## Matching a target lattice parameter a among crystals of space group Pmmm that contain sulfur

The target was a lattice parameter a of 3.446 Å, within 0.040 Å, among 15 crystals of space group Pmmm that contain sulfur. Each candidate was calculated separately with PET-OMAD-S in UPET.

The mean atomic mass was already known for every candidate, as listed below.

```
candidate,mean atomic mass (u)
Cd4Se3S,89.83
Sn3Pb3Te5S,137.32
Ba2AuSbS4,90.20
Hg6Te3SeS2,144.12
LiGaS2,35.20
Pb4Se3S,137.22
LiAlS2,24.51
Sn6Te3SeS2,103.18
Sn8Te7S,117.18
HfTi2SiS8,46.57
TaNbTl2S5O,85.89
Ge8Te7S,94.14
Cd4TeSeS2,90.04
Pb8Te7S,161.43
Pb6Te3SeS2,147.42
```

Earlier results for crystals of space group Pmmm that contain sulfur had shown that those with a higher mean atomic mass mostly had a larger lattice parameter a. This guided the choice of candidates.

First, LiGaS2 was calculated, giving 3.388 Å. This was too low, so a crystal with a higher mean atomic mass came next: HfTi2SiS8, with 46.57 u. It gave 3.405 Å. A linear estimate through the last two results suggested a mean atomic mass near 73.99 u. The nearest remaining candidate, TaNbTl2S5O at 85.89 u, yielded 4.428 Å. After three runs, the search was closed with no crystal found. The guiding rule and the earlier results placed the mean atomic mass of the wanted crystal between 46.57 u and 85.89 u. No candidate left to try lay in this interval. The nearest value obtained was 3.405 Å, for HfTi2SiS8.